At which share of As replaced by Sb does the lattice parameter b of In3As2P (Pmm2) equal 12.833 Å, within 0.030 Å? The question is answered by r2SCAN calculations in the unnamed code. Calculations can be carried out only at the following settings: 0, 25, 50, 75 and 100 %.

The first run, at 100 %, gives 13.476 Å. At the limit of the range the value obtained was higher than required. The search therefore moves inward to 75 %, for which the calculation gives 13.296 Å. A linear estimate from the last two runs places the target near 11 %. The closest available setting is 0 %, which gives 12.824 Å. This satisfies the tolerance. In total the search comprised three runs.